### Ta2PdSe6 (single layer): mean nearest-neighbour distance as controlled by strain along the line at right angles to a shortest lattice vector under uniaxial stress

Target: a mean nearest-neighbour distance of 2.5571 Å ± 0.0005 Å for Ta2PdSe6 (single layer). The setting varied is strain along the line at right angles to a shortest lattice vector under uniaxial stress, and each run is a MACE-MPA-0 calculation in MACE 0.3.16. The available settings are limited to -1.6, -0.8, 0, +0.8 and +1.6 %.

The first run, at -0.8 %, gives 2.5530 Å. The current value is too low, and stretching a crystal usually moves its atoms apart. The search therefore continued with +0.8 %, which produced 2.5581 Å. Since the results at -0.8 % and +0.8 % bracket the target, the next run is at 0 %, which gives 2.5555 Å. The settings 0 % and +0.8 % are adjacent, and their results bracket 2.5571 Å. Neither is close enough, so no setting is accepted. The nearest result is 2.5581 Å, from +0.8 %, and a straight line between the two points crosses the target at about +0.49 %.